### Films that contain silver: looking for a chosen electron affinity

The aim is a crystal with an electron affinity of 4.403 eV, within 0.060 eV, chosen from 14 films that contain silver. Candidates are calculated one by one with PBEsol in the unnamed code.

From earlier calculations I already know the mean nearest-neighbour distance of each candidate:

| candidate | crystal structure | film | mean nearest-neighbour distance (Å) |
|---|---|---|---|
| Al2CuAgTe4(100) | I-42m | 15.2 Å | 2.5627 |
| CuAgI2(11-20) | P3m1 | 8.6 Å | 2.5784 |
| Ag2GeTeS2(100) | Imm2 | 6.2 Å | 2.3462 |
| LiAgCl2(10-10) | R-3m | 8.6 Å | 2.4158 |
| BeAg2SnSe4(100) | I-4 | 8.8 Å | 2.3502 |
| Ag2HgGeSe4(100) | I-42m | 8.8 Å | 2.4422 |
| ZnGaAgSe3(010) | Cm | 10.0 Å | 2.4147 |
| CeYAg2Se4(100) | C2/m | 12.3 Å | 2.7049 |
| BaAgBi(11-20) | P6_3/mmc | 9.8 Å | 2.9899 |
| Na2Ag3Cl5(010) | C2/m | 3.9 Å | 2.4737 |
| KAg2AsO4(100) | I-42m | 14.7 Å | 1.9724 |
| In2Ag3BiO6(010) | C2/m | 10.2 Å | 2.0777 |
| Mg2AlAgS4(100) | I-42m | 5.7 Å | 2.2635 |
| CsAg3S2(100) | C2/m | 14.6 Å | 2.6088 |

Within films that contain silver, earlier results point to a trend: the mean nearest-neighbour distance and the electron affinity mostly move in opposite directions. I choose the next candidate with this in mind.

Starting with BeAg2SnSe4(100), I get 4.047 eV. Since the value lies below the target, I choose a crystal with a smaller mean nearest-neighbour distance. This is Mg2AlAgS4(100) (2.2635 Å), which gives 4.395 eV. This is close enough to the target of 4.403 eV, so I stop here with this crystal after two runs.